Question: at which biaxial strain in the (100) plane does the in-plane stress of Cd2SnO4 (Pbam) reach 2.69 GPa, within 0.60 GPa? Calculations with r2SCAN in the unnamed plane-wave code are used to answer it. Only the following settings can be checked: -2.4, -1.2, +1.2 and +2.4 %.

A first calculation at +2.4 % returns 5.37 GPa.
Current result: too high. It is known that more stretching needs more tensile stress. That points to +1.2 %, which gives 2.83 GPa.
Result within tolerance: +1.2 %, giving 2.83 GPa. Runs made: two runs.